The task is to find which of 8 crystals that contain silicon has a density of 5.2 g/cm³, within 0.1 g/cm³. The density is calculated for one candidate at a time, with PET-MAD-S 1.6+D3(BJ) in UPET 0.3.1. For all candidates, the mean atomic mass is known in advance. The values follow.

| candidate | structure | mean atomic mass (u) |
|---|---|---|
| SiO2 | I-42d | 20.0 |
| ScVSi2 | Pmn2_1 | 38.0 |
| Si8GeSnC10 | Pm | 26.8 |
| ZrHf3Si4S4 | I4mm | 72.3 |
| ZrSiO4 | I4_1/a | 30.6 |
| Ru2SiGe | P2_1 | 75.7 |
| Hf3SiGe2N8 | Pm | 58.6 |
| BaSiN2 | R3m | 48.4 |

Earlier results for crystals that contain silicon show a trend. Those with a higher mean atomic mass mostly have a higher density. This guides the choice. The rule applies only to crystals that contain silicon.

ScVSi2 is calculated first. Its density is 4.2 g/cm³. That is too low. The next candidate has a higher mean atomic mass. It is BaSiN2, with a mean atomic mass of 48.4 u. It gives 5.2 g/cm³. The target is met by BaSiN2, with 5.2 g/cm³. In all, two runs were made.